A screen of crystals that contain zinc for a given minimum direct gap

The question here is which of the 9 crystals that contain zinc comes to a minimum direct gap of 0.794 eV, to within 0.050 eV. Calculations are done one candidate at a time, with LDA in Quantum ESPRESSO. All structures were relaxed with rev-vdW-DF2 in an earlier step, and were not relaxed again for these calculations.

The mean atomic mass of each candidate is already known and is listed below.

| candidate | structure | mean atomic mass (u) |
|---|---|---|
| ZnCl2 | R-3m | 45.4 |
| MgZn2SnO4 | Cm | 42.2 |
| ZnPbSe2 | P3m1 | 107.6 |
| ZnSnO2 | P4mm | 54.0 |
| ZnPtO2 | P4/nmm | 73.1 |
| ZnSnO2 | P4/nmm | 54.0 |
| ZnPbS2 | P-6m2 | 84.2 |
| Zn3GeO4 | R3m | 41.6 |
| ZnSnS2 | P-6m2 | 62.1 |

Among crystals that contain zinc, a higher mean atomic mass has mostly gone with a smaller minimum direct gap in earlier results. The search used this as a guide. A first calculation for ZnSnO2 (P4mm) returns 1.891 eV. To bring the value down, a candidate with a higher mean atomic mass is needed. ZnPtO2, whose mean atomic mass is 73.1 u, gives 0.780 eV. ZnPtO2 meets the target with 0.780 eV, after two runs.